## Which biaxial strain in the (0001) plane brings NbWSe3S (P3m1) to the wanted volume per atom

I searched for the biaxial strain in the (0001) plane at which the volume per atom of NbWSe3S (P3m1) is 20.15 Å³, give or take 0.05 Å³, using PBE+D3(BJ) in GPAW. Keep in mind that the calculations can only be done at 0, +1, +2 and +3 %.

At +2 %, the first result was 20.47 Å³.

With the current value too high, and given that stretching a crystal usually gives it more volume, the sensible next step was +1 %. It produced 20.13 Å³.

This lands close enough to the target of 20.15 Å³, and the search ended after two runs.